Exercise: finding a wanted density among crystals of space group Pmmm

Problem: which of 11 crystals of space group Pmmm has a density of 10.066 g/cm³, within 0.300 g/cm³? We calculate the density one candidate at a time, with MACE-MPA-0 in MACE 0.3.16.

The following table lists the mean atomic mass of each candidate, which is known beforehand.

| candidate | mean atomic mass (u) |
|---|---|
| Co3W | 90 |
| TiVO4 | 27 |
| Zr2Al12WMo | 49 |
| Ni2RuMo | 79 |
| MnCo3Pd2Pt2 | 104 |
| HfGeO4 | 53 |
| ZrNbSiGe | 71 |
| BaCaTiNbO6 | 41 |
| ZrGe3O8 | 36 |
| Ba3SrBiSb | 138 |
| TiNbMo2N4 | 49 |

Earlier results give us a guide for crystals of space group Pmmm. The mean atomic mass and the density mostly rise together in them. So a higher mean atomic mass points to a higher density. We start with TiVO4. The calculation gives 4.270 g/cm³. That value is too low. A higher mean atomic mass should help, so we try Co3W (90 u). The result is 12.570 g/cm³. A linear estimate from the last two results suggests a mean atomic mass of about 71 u. Among those left, ZrNbSiGe is nearest, at 71 u. Its result is 6.775 g/cm³. From the last two points, a straight line predicts a mean atomic mass of roughly 82 u. The nearest remaining crystal is Ni2RuMo, with 79 u. It yields 10.107 g/cm³. This lies within the tolerance. The search therefore stops at this crystal.